We looked for the biaxial strain in the (110) plane that brings the strain normal to the plane of AlP (zinc blende) to -0.66 %, with a tolerance of 0.10 %, using TPSS in VASP 6.6.1. Only the settings -2.4, -1.2, +1.2 and +2.4 % were possible for the runs.

The first run, at +2.4 %, gives -1.31 %. So far the value is too low. We know that a crystal that is stretched in a plane usually gets thinner across it, so the next step was +1.2 %, which gave -0.69 %. This is close enough to -0.66 %, and we are done after two runs.